## The band gap of Al2Se3 (P-3m1) as a function of strain along [1-100] under uniaxial stress: work so far

For Al2Se3 (P-3m1), the task is to tune the strain along [1-100] under uniaxial stress until the band gap is 0.35 eV, within 0.01 eV. Each setting is calculated with PBE+D3(BJ) in SIESTA. The calculations can be done at 0, +0.8, +1.6 and +2.4 % and at no other settings.

At +2.4 %, the starting point, the result is 0.22 eV.

The first run already used the setting at the end of the range, and its value came out too low. Only settings on one side remain, so the next run used +0.8 %, which gave 0.34 eV. The value is within the tolerance, and we stopped the search at this point, after two runs in total.